### The strain along [010] under uniaxial stress that gives In5As2P3 (Cm) a chosen density

The target is a density of 5.03 g/cm³ for In5As2P3 (Cm), within 0.01 g/cm³. The setting to vary is strain along [010] under uniaxial stress. Each run uses r2SCAN in VASP 6.6.1. The settings at which a calculation may be performed are restricted to -2.4, -1.2, 0, +1.2 and +2.4 %.

At +2.4 %, the first run yields 5.01 g/cm³. So far the result was too low. It is known that stretching a crystal usually lowers its density. That pointed to +1.2 % as the next setting. The run gave 5.03 g/cm³. The target is met within the tolerance. That ends the search after two runs.